For LiInO (P4/mmm), the pressure is varied until the density comes to 6.30 g/cm³ within 0.03 g/cm³. Runs use Quantum ESPRESSO with PBEsol. Only the settings 0, 2.5, 5, 7.5 and 10 GPa are available for runs.

The first run, at 0 GPa, gives 5.78 g/cm³. So far the value is too low. Given that pressure raises the density, 5 GPa is run next and produces 6.14 g/cm³. A straight line through the last two runs reaches the target at about 7.2 GPa. The nearest available setting, 7.5 GPa, gives 6.29 g/cm³. This is within the tolerance, so the search ends.